Our question is this: which pressure brings the density of CoNiMo4 (R-3m) to 9.215 g/cm³, to within 0.020 g/cm³? To find out, we run calculations with PBE in VASP. Only the settings 0, 1.5, 3 and 6 GPa can be used for the runs, so we have to pick from this list.

At 3 GPa, the first calculation gives 9.070 g/cm³. Our result is too low, so we need to move the setting. We know that pressure raises the density. That points us to 6 GPa, which gives 9.226 g/cm³. This result is within the tolerance, and we are done after two runs.